# Value of strain along [11-20] under uniaxial stress giving a required volume per atom for In3BiO6 (R3)

For In3BiO6 (R3), the strain along [11-20] under uniaxial stress is varied until the volume per atom is 13.613 Å³ within 0.005 Å³. All runs use PET-OMAD-S in UPET. The available settings are limited to 0, +1, +2 and +3 %.

First run at 0 %: 13.581 Å³. The current value is too low. It is known that stretching a crystal usually gives it more volume. The next setting is therefore +1 %, giving 13.612 Å³. This is within the tolerance. The search is complete after two runs.